At which biaxial strain in the (001) plane does InAlN2 (Pmc2_1) reach a mean nearest-neighbour distance of 1.961 Å, within 0.001 Å? This is answered with LDA calculations in CP2K 2026.2. Only the settings 0, +0.8, +1.6 and +2.4 % are available for calculation.

Starting at +1.6 %, the result is 1.956 Å. The last result was too low. The relevant physical fact is that stretching a crystal usually moves its atoms apart. Accordingly, +2.4 % was chosen next. This run gave 1.961 Å. This result matches the target of 1.961 Å within the tolerance. The search ends here, after two runs.